NbRuW2O8 (Cmmm): volume per atom as a function of pressure

This entry seeks the pressure at which NbRuW2O8 (Cmmm) has a volume per atom of 11.037 Å³. A deviation of 0.020 Å³ is accepted. The runs use PBEsol in VASP. Runs are available only at the following settings: 0, 3, 6, 9 and 12 GPa.

Starting at 6 GPa gives a value of 10.805 Å³. It is known that pressure lowers the volume per atom. The value reached so far is too low. The next run therefore uses 3 GPa. Its result is 10.912 Å³. Drawing a straight line through the last two results gives about -0.5 GPa. The closest setting available is 0 GPa. It yields 11.028 Å³. The result matches the target of 11.037 Å³ within the tolerance. The search stops after three runs.